# Finding a match for a given maximum zone-centre phonon frequency without LO shift in crystals with the zinc-blende structure

This memo tracks a search over 14 crystals with the zinc-blende structure. Target maximum zone-centre phonon frequency without LO shift: 344 cm⁻¹, within 20 cm⁻¹. Runs use PBE in VASP 6.6.1, one crystal at a time. Earlier calculations give the volume per atom of each candidate:

```
candidate,volume per atom (Å³)
ScN,14.661
GaGe,24.337
TlI,62.622
CuI,28.088
GaP,20.860
CdO,17.116
MgTe,34.454
HgTe,36.863
CuBr,23.460
CdS,26.094
NiO,11.269
BP,11.746
LiCl,20.904
BeSe,17.388
```

Guide for the choice: among crystals with the zinc-blende structure, a larger volume per atom has mostly come with a lower maximum zone-centre phonon frequency without LO shift in earlier results.

Run 1 is MgTe. The maximum zone-centre phonon frequency without LO shift comes out at 230 cm⁻¹.

Too low. We choose CdS, with a smaller volume per atom of 26.094 Å³. It gives 218 cm⁻¹.

CdS went the wrong way. So the volume per atom is not all that counts. We go on. Because the last result is too low, we move to BeSe, whose volume per atom of 17.388 Å³ is smaller. The calculation yields 492 cm⁻¹.

By a straight line through the last two results, the target lies near 22.091 Å³ in volume per atom. LiCl is closest at 20.904 Å³. It gives 305 cm⁻¹.

A straight line through the last two results puts the target at a volume per atom of about 20.171 Å³. Of those left, GaP comes nearest (20.860 Å³). It gives 344 cm⁻¹.

That matches the target of 344 cm⁻¹. This is the crystal sought.